I search for the pressure that brings the volume per atom of ScAs (rock salt) to 18.337 Å³ ± 0.070 Å³, calculating with PBEsol in ABINIT 10.8.3. The settings I can compute are limited to 0, 2, 4 and 8 GPa.

Run one, at 0 GPa: 19.799 Å³. Result so far: too high. It is known that pressure lowers the volume per atom, which points to 4 GPa. That run gives 19.024 Å³.

A linear estimate from the two latest runs gives about 7.5 GPa. The closest setting I can use is 8 GPa. It gives 18.376 Å³. This meets the target within the tolerance, which ends the search after three runs.